## Screening crystals that contain copper for a target density

Which of these 14 crystals that contain copper has a density of 4.056 g/cm³, within 0.500 g/cm³? We calculate the density one candidate at a time, using PBEsol in the unnamed plane-wave code. Known mean atomic mass for all candidates:

```
candidate           mean atomic mass (u)
NaLiCu2Se2 (Immm)                     52
TaCuIr2 (P4/mmm)                     157
Al8Cu2AgAu (C222)                     54
CdCu2SiS4 (Ama2)                      49
KNa2CuO2 (I4mm)                       30
CuAu5Sn2 (Pmm2)                      161
Ti3NbCu2 (P4/mmm)                     61
Co2Cu4Pt (R3m)                        81
Cs2InCuO2 (C2/m)                      79
InCuO2 (R-3m)                         53
CdCo6Cu2Si3 (Cmmm)                    56
AlCu3 (P6_3/mmc)                      54
VCuHI2 (P2/m)                         74
Cu3AgPt2 (P3m1)                      115
```

In earlier results for crystals that contain copper, mean atomic mass and density mostly rise together. A higher mean atomic mass points to a higher density. The next candidate is picked on that basis.

1. The first run is on VCuHI2. It gives 5.976 g/cm³.
2. Too high. Next is a crystal with a lower mean atomic mass: CdCo6Cu2Si3, at 56 u. It gives 8.445 g/cm³.
3. The run on CdCo6Cu2Si3 did not follow the mean atomic mass trend. The result moved away from the target. The search goes on. We need to bring the value down, so the next crystal should have a lower mean atomic mass. We pick KNa2CuO2 (30 u) and get 2.981 g/cm³.
4. A straight line through the last two results puts the target at a mean atomic mass of about 35 u. Of those left, CdCu2SiS4 comes nearest (49 u). It gives 4.249 g/cm³.

The target was 4.056 g/cm³. This crystal meets it, so the search stops.